Among 10 point defects in crystals that contain tungsten, I looked for a change in volume per atom of -1.03 % to within 0.05 %, calculating one candidate at a time with PBE+D3(BJ) in VASP 6.6.1. I started from earlier calculations, which provide the distance to the site's neighbours of every candidate, as listed below.

```
candidate    crystal structure                      defect  mean distance to neighbours (Å)
Nb2W2Te3Se5               P3m1  Sb-doped, cell of 36 atoms                           2.7739
W3MoTe8                   Pmm2  Bi-doped, cell of 24 atoms                           2.8588
W3MoSe3S5                   Cm  As-doped, cell of 24 atoms                           2.5425
W3MoTe4Se4                P3m1   P-doped, cell of 36 atoms                           2.4276
WMo2SeS5                  P3m1   V-doped, cell of 36 atoms                           2.3558
WMoS4                    P-6m2  As-doped, cell of 24 atoms                           2.5338
WTeSe                     P3m1                      25% Bi                           2.9574
TaWMo2Se8                 Pmm2  Sb-doped, cell of 24 atoms                           2.7526
Ti2WMoS8                  P3m1  Cl-doped, cell of 36 atoms                           2.5039
VWSe2S2                  P-6m2   P-doped, cell of 24 atoms                           2.3282
```

Among point defects in crystals that contain tungsten, earlier results suggest that a larger distance to the site's neighbours mostly goes with a larger change in volume per atom. That gave me a way to choose.

First up is WTeSe with 25% Bi, with a change in volume per atom of 0.22 %.

That is too high, so next comes a crystal with a smaller distance to the site's neighbours: P-doped W3MoTe4Se4, with 2.4276 Å. It gives -1.05 %.

With this, the search is over: this crystal is the one I was after.